## How the pressure can be chosen to give Cu3Pt (Cu3Au type) a required lattice parameter a

This section shows how the pressure needed for a lattice parameter a of 3.650 Å in Cu3Pt (Cu3Au type) can be found by calculation. We accept a deviation of 0.003 Å and use PBEsol in the unnamed code. The calculations can be carried out only at the following settings: 0, 3, 6, 9 and 12 GPa.

The first run, at 0 GPa, gives 3.667 Å.

The value so far is too high. We know that pressure usually shortens the lattice parameters, so the next setting to try is 6 GPa. It gives 3.633 Å.

Assuming a straight line through the two most recent points, we expect the target at about 3.0 GPa. The run at 3 GPa, the nearest available setting, gives 3.650 Å.

The result, 3.650 Å at 3 GPa, is close enough to 3.650 Å, and the search ends here after three runs.